We searched among 10 crystals of space group Pmm2 for one with a volume per atom of 14.589 Å³, within 0.500 Å³, calculating the volume per atom of one candidate at a time with PBE in the unnamed code. The mean atomic mass of each candidate was already known and was listed in the table below.

<table>
<tr><th>candidate</th><th>mean atomic mass (u)</th></tr>
<tr><td>YGaIn2As4</td><td>86.0</td></tr>
<tr><td>MnFeCo2Ni4</td><td>57.9</td></tr>
<tr><td>In2CuAg4Au</td><td>115.2</td></tr>
<tr><td>Ca2TiSnO6</td><td>34.3</td></tr>
<tr><td>Li3Ag3Sn2</td><td>72.7</td></tr>
<tr><td>GaInSbAs</td><td>95.3</td></tr>
<tr><td>Si3SnO8</td><td>27.6</td></tr>
<tr><td>TaVSnC</td><td>90.7</td></tr>
<tr><td>BaSrZrPbO6</td><td>61.9</td></tr>
<tr><td>AlGaAsP</td><td>50.7</td></tr>
</table>

For crystals of space group Pmm2, earlier results indicated that a higher mean atomic mass mostly went with a larger volume per atom. We used this to choose among the candidates.

For the first candidate, GaInSbAs, the calculation gave 29.810 Å³. Since the last result was too high, a candidate with a lower mean atomic mass was taken. For Si3SnO8 (27.6 u), 9.165 Å³ was obtained. A straight line through the last two results put the target at a mean atomic mass of about 45.4 u. Of the remaining candidates, AlGaAsP came nearest, at 50.7 u, and gave 22.178 Å³. According to a straight line through the two latest points, the target corresponded to a mean atomic mass near 37.2 u. We chose Ca2TiSnO6, whose mean atomic mass of 34.3 u came closest, and obtained 13.080 Å³. The search was closed after four runs. Based on what had been computed and on the rule that steered the choice of candidates, a mean atomic mass between 34.3 u and 50.7 u was expected for the wanted crystal. No untried candidate fell between those bounds. The result nearest to the goal was 13.080 Å³, obtained for Ca2TiSnO6.